Setting the mean nearest-neighbour distance of PtSnSeS3 (P3m1) through the biaxial strain in the (0001) plane

The question here is at which biaxial strain in the (0001) plane the mean nearest-neighbour distance of PtSnSeS3 (P3m1) reaches 2.5548 Å, within 0.0010 Å. I answered it with optB88-vdW calculations in CP2K. Keep in mind that we can run it at -0.8, 0, +0.8 and +1.6 %, and at no other setting.

The first run, at 0 %, gave 2.5466 Å.

Up to now the value is too low. It is known that stretching a crystal usually moves its atoms apart. Following that, the search moves on to +0.8 %, where the result is 2.5551 Å.

This result is close enough to 2.5548 Å, so no further runs are needed. The search took two runs in total.

Interpolating between the runs, exactly 2.5548 Å would be reached at about +0.772 %.